### Matching a wanted formation energy within crystals that contain hafnium

The aim here is to find, among 12 crystals that contain hafnium, one with a formation energy of -2.233 eV/atom to within 0.100 eV/atom. Each candidate gets its own r2SCAN calculation in the unnamed code, one after the other.

The table below collects the mean nearest-neighbour distance of each candidate, taken from earlier calculations.

```
candidate            mean nearest-neighbour distance (Å)
HfW2MoO8 (P2/m)                                   1.9744
Ba3HfPb2O9 (P4/mmm)                               2.2856
HfTi2N3 (P-3m1)                                   2.1585
HfC (rock salt)                                   2.3202
BaHfZn2 (P4/mmm)                                  2.9913
ZrHfO4 (Pmmn)                                     2.0664
HfTaMoC3 (P3m1)                                   2.2247
HfTiSi2 (P4/mmm)                                  2.6153
HfTi (Cm)                                         2.9658
HfCo3 (R-3m)                                      2.4997
HfCd2SnO6 (R3)                                    2.0847
Hf3WO8 (Immm)                                     2.0408
```

In earlier results for crystals that contain hafnium, those with a larger mean nearest-neighbour distance have tended to show a higher formation energy, and we use that to choose the next candidate.

Starting with HfTaMoC3, we get a formation energy of -0.617 eV/atom. That is too high, so we moved to a crystal with a smaller mean nearest-neighbour distance: HfW2MoO8, at 1.9744 Å. It gives -2.346 eV/atom. Drawing a straight line through the two latest results, the target should sit at a mean nearest-neighbour distance of roughly 1.9908 Å. Among those left, Hf3WO8 is nearest at 2.0408 Å. Its result is -3.188 eV/atom. For Hf3WO8 the result moved away from the target, which shows that the mean nearest-neighbour distance alone does not settle it. The search continues. To bring the value up to the target, we chose a crystal with a larger mean nearest-neighbour distance, namely HfTi2N3 at 2.1585 Å. The result is -1.903 eV/atom. The straight line through the last two results reaches the target at a mean nearest-neighbour distance of about 2.1283 Å, so HfCd2SnO6, with 2.0847 Å, is next. It comes out at -2.201 eV/atom. This is the one we were looking for, found after five runs.